We search 10 sheets that contain gallium for one with an electron affinity of 4.286 eV to within 0.020 eV. Candidates are calculated one after another using PBE in GPAW 26.7.0. Values of the band gap are already available for all candidates from earlier calculations and are summarized in the following table.

| candidate | band gap (eV) |
|---|---|
| GaAgBr4 | 1.41 |
| GaIn3Te2SeS | 1.31 |
| ZnGa2S4 | 1.02 |
| Ga2S3 | 0.57 |
| GaGeBiSe4 | 0.57 |
| AlGaIn2Te2Se2 | 0.47 |
| Ga2In6Se5S3 | 1.55 |
| Ga7InSe5S3 | 1.77 |
| GaGeTe | 0.76 |
| Ga4SeS5 | 2.10 |

In sheets that contain gallium, as earlier results show, those with a larger band gap mostly have a smaller electron affinity. The search is directed accordingly.

We start with GaGeBiSe4, which gives 4.760 eV. Because this is too high, the search moves to GaGeTe, a crystal with a larger band gap of 0.76 eV. Its result is 4.272 eV. This crystal matches the target of 4.286 eV within the tolerance and is the one that was looked for.